### Search over biaxial strain in the (11-20) plane for a target mean nearest-neighbour distance of BaCd2P2 (P-3m1)

This section finds the biaxial strain in the (11-20) plane giving BaCd2P2 (P-3m1) a mean nearest-neighbour distance of 2.72 Å, within 0.01 Å, using PBEsol calculations in GPAW. Runs exist for -3, -1.5, 0, +1.5 and +3 % only. Other settings are not covered.

At 0 %, the first calculation yields 2.75 Å. -3 % is chosen next. The value so far is too high, and stretching a crystal usually moves its atoms apart. The run with -3 % gives 2.69 Å.

From the last two points, a straight line predicts the target at about -1.5 %. Running at -1.5 %, the nearest available value, gives 2.72 Å. That lies within the tolerance, so no further runs are made.